At which strain along [1-100] under uniaxial stress does the volume per atom of MoSe2 (P6_3/mmc) come to 19.50 Å³, give or take 0.01 Å³? We answer this with PBE+D3(BJ) runs in GPAW 26.7.0. The available settings are limited to -2.25, -1.5, -0.75 and 0 %, and the answer must be sought among these.

At 0 % the first run comes out at 19.68 Å³. The value so far is too high. Since stretching a crystal usually gives it more volume, the next run uses -0.75 %, which gives 19.59 Å³. A straight line through the last two runs hits the target at about -1.50 %. The nearest available setting is -1.5 %, which gives 19.49 Å³. That is within the tolerance, so the search stops here after three runs.